Finding the biaxial strain in the (0001) plane that gives K3P (P6_3/mmc) the wanted volume per atom

This entry searches for the biaxial strain in the (0001) plane at which the volume per atom of K3P (P6_3/mmc) is 36.460 Å³, allowing 0.100 Å³. PBEsol calculations in VASP 6.6.1 supply the values. The setup allows runs at 0, +1.2, +2.4 and +3.6 %, with no settings in between or beyond these.

The first run, at 0 %, gives 34.283 Å³.

The value so far is too low. Since stretching a crystal usually gives it more volume, the next run moves to +2.4 %, which gives 35.724 Å³.

A linear estimate from the last two points puts the target near +3.6 %. I run at +3.6 %, the closest setting, and get 36.473 Å³.

That is close enough to the target of 36.460 Å³, and the search stops after three runs.